Using r2SCAN in VASP 6.6.1, we look for the strain along [0001] under uniaxial stress that brings the density of HfSiC2 (P3m1) to 7.27 g/cm³, within 0.01 g/cm³. Keep in mind, though, that runs are possible at -2, -1, 0, +1 and +2 % and nowhere in between.

We start at 0 %, which gives 7.32 g/cm³. What we have so far is too high. Physics helps here: stretching a crystal usually lowers its density. Following that, the next setting is +2 %, and it gives 7.26 g/cm³. That is within the tolerance of the target, so the search stops here.